The lattice parameter a of NaInB2C2 (P-3m1) should reach 2.812 Å within 0.001 Å. The pressure is varied to find the point. Method: PBEsol, program: GPAW 26.7.0. The choice is limited to 0, 1.5, 3 and 6 GPa. Runs at other settings are not possible.

The search starts at 0 GPa, which gives 2.821 Å. The result is too high. From physics, pressure usually shortens the lattice parameters. That points to 3 GPa as the next setting. 3 GPa gives 2.808 Å.

By a straight line through the last two results, the target lies near 2.1 GPa. 1.5 GPa is the closest setting available. It yields 2.814 Å. The target of 2.812 Å is not met by any setting. It lies between the results for 1.5 GPa and 3 GPa. Both miss the tolerance. 1.5 GPa gives the closest value, 2.814 Å. Interpolation suggests about 2.0 GPa.